Finding the biaxial strain in the (110) plane at which SnO2 (rutile) attains a chosen density

I sought the biaxial strain in the (110) plane at which the density of SnO2 (rutile) reaches 6.77 g/cm³ within 0.02 g/cm³, using AM05 calculations in VASP. Calculations can be carried out only at the following settings: -2, -1, 0, +1 and +2 %.

My first run used 0 % and gave a value of 6.81 g/cm³. It is known that stretching a crystal usually lowers its density. As my value so far was too high, I moved to +1 %, where the calculation gave 6.71 g/cm³. For the adjacent settings 0 % and +1 %, the results enclose 6.77 g/cm³ but remain outside the tolerance. I found the closest agreement for 0 %, with 6.81 g/cm³. Linear interpolation between 0 % and +1 % suggests that the target corresponds to about +0.4 %.